Our question: which of 15 crystals that contain magnesium has a volume per atom of 24.317 Å³, within 0.900 Å³? We calculate the volume per atom for one candidate at a time, with r2SCAN+rVV10 in the unnamed code. The mean atomic mass needs no new calculation. Here are the known values for all candidates.

| candidate | mean atomic mass (u) |
|---|---|
| MgCdTe2 (P-4m2) | 98 |
| MgB2 (P6/mmm) | 15 |
| MgTiO3 (R3c) | 24 |
| Mg2ZrTiO6 (I4/m) | 28 |
| MgZn2CdO4 (Amm2) | 41 |
| MgZrGe2O5 (P3m1) | 38 |
| Mg3SnO (Pm-3m) | 42 |
| MgMnTe2 (P-4m2) | 84 |
| Mg3Cd (Cu3Au type) | 46 |
| Mg2Zn3CdO6 (R3) | 38 |
| CaMgCl4 (C2/m) | 34 |
| MgGa2Se4 (R-3m) | 69 |
| MgCdPb2O4 (I4mm) | 77 |
| MgHfN2 (P3m1) | 58 |
| NaMgF3 (cubic perovskite) | 21 |

In earlier results for crystals that contain magnesium, mean atomic mass and volume per atom mostly rise together. So we pick candidates by their mean atomic mass.

We begin with MgTiO3. Its calculated volume per atom is 10.116 Å³. With the result below the target, the search moved to MgGa2Se4, whose mean atomic mass is higher at 69 u, and obtained 24.013 Å³. This crystal is the one we were looking for.